## Search over biaxial strain in the (0001) plane for the mean nearest-neighbour distance of InN (wurtzite)

Target for InN (wurtzite): mean nearest-neighbour distance of 2.171 Å, tolerance 0.001 Å. The setting varied is biaxial strain in the (0001) plane. Calculations use PET-MAD-S 1.6+D3(BJ) in UPET. The available settings are 0, +1.5, +3 and +4.5 %, and no others can be run.

First run at 0 % gives 2.153 Å. As stretching a crystal usually moves its atoms apart, a value that is too low calls for a step toward +3 %. That run gives 2.175 Å.

Between 0 % and +3 % the target is crossed, so +1.5 % is tried: 2.168 Å. +1.5 % and +3 % are adjacent settings whose results enclose 2.171 Å. Neither is within tolerance, so the search stops without a match. +1.5 % is nearer, at 2.168 Å. By linear interpolation the target would be reached at about +2.1 %.